The aim is a crystal among 9 crystals of space group I4_1/amd whose band gap is 4.320 eV, within 0.200 eV. The band gap is obtained with rev-vdW-DF2 in CP2K 2026.2 for one candidate after another. Earlier calculations give the mean nearest-neighbour distance for every candidate, as listed below.

| candidate | mean nearest-neighbour distance (Å) |
|---|---|
| TiNbN2 | 2.13 |
| SiO2 | 1.77 |
| NbAl | 2.79 |
| HfO2 | 2.05 |
| LiGaO2 | 1.99 |
| ZrO2 | 2.08 |
| TiO2 | 1.94 |
| TiAl | 2.72 |
| LiScO2 | 2.11 |

The choice among crystals of space group I4_1/amd is guided by earlier results. Within crystals of space group I4_1/amd, a larger mean nearest-neighbour distance mostly comes with a smaller band gap.

SiO2 comes first and gives a band gap of 5.792 eV. Too high, so the search moves to a larger mean nearest-neighbour distance. HfO2, with 2.05 Å, gives 4.450 eV. This crystal satisfies the target, and no further candidates are needed.